The target is a band gap of 3.630 eV ± 0.200 eV. Among 9 crystals of space group Pnma, candidates are calculated one by one using rSCAN (VASP). Structural relaxation was performed with r2SCAN before the property calculations. The candidates and their known mean atomic mass:

```
candidate  mean atomic mass (u)
ScGaO3                       33
Co3C                         47
InPO4                        35
In2O3                        56
AlPO4                        20
Fe3C                         45
GaPO4                        27
ZrAs2                        80
SrH2                         30
```

Previous results for crystals of space group Pnma establish a tendency for the band gap to be smaller where the mean atomic mass is higher. The search makes use of this.

The search starts with ZrAs2: 0.000 eV. The value falls short of the target. In2O3, whose mean atomic mass is lower at 56 u, is calculated next. It gives 0.846 eV. The last value lies below the target. Moving to a lower mean atomic mass, InPO4 (35 u) is calculated, and 3.703 eV is obtained. As this result lies within tolerance of the target value, this crystal is the one sought.